### Density of Mn2SeS (P-6m2) as a function of strain along [1-100] under uniaxial stress

At which strain along [1-100] under uniaxial stress does the density of Mn2SeS (P-6m2) reach 5.95 g/cm³, within 0.01 g/cm³? We answer this with PBEsol calculations in GPAW. The calculations can be run at -2, -1, 0, +1 and +2 % and at no other settings.

We start at 0 % and obtain 5.84 g/cm³.

The current result is too low, and stretching a crystal usually lowers its density. The search therefore moves to -2 % and obtains 5.95 g/cm³. That is close enough to the target of 5.95 g/cm³, and no further runs are needed.